# Screening crystals of three elements for a required band gap

This search covers 12 crystals of three elements. The goal is a band gap of 4.081 eV within 0.200 eV, and candidates are calculated one after another using r2SCAN in Quantum ESPRESSO. Structural relaxation was done separately, with PBE, ahead of the calculations reported here.

The candidates and their known mean atomic mass are listed below.

| candidate | structure | mean atomic mass (u) |
|---|---|---|
| Cs3TiF7 | P4/mbm | 53 |
| Co3NiSi4 | R3 | 43 |
| Ti7NiSi8 | Cm | 39 |
| SrHfO3 | P4mm | 63 |
| MgHg2N2 | I4/mcm | 91 |
| Li6CdCl8 | Fm-3m | 29 |
| TaNb3N4 | Pmm2 | 64 |
| Zn2PdPt | P4/mmm | 108 |
| LiMnF3 | P6_322 | 24 |
| LaTiSi2 | Pmn2_1 | 61 |
| K3TiF7 | P4/mbm | 27 |
| MgSiN2 | I-42d | 20 |

Among crystals of three elements, a higher mean atomic mass has mostly gone with a smaller band gap in earlier results, and this guides which candidate to try next.

1. The calculation for Zn2PdPt, our first candidate, returns 0.000 eV.
2. Since the value is too low, the next choice is LaTiSi2, whose mean atomic mass of 61 u is lower. It yields 0.000 eV.
3. To bring the value up toward the target, we try a lower mean atomic mass. LiMnF3, at 24 u, gives 3.437 eV.
4. Too low. We move to a crystal with a lower mean atomic mass, namely MgSiN2 (20 u), which gives 4.069 eV.

This crystal falls within the tolerance of the target, so the search ends with it.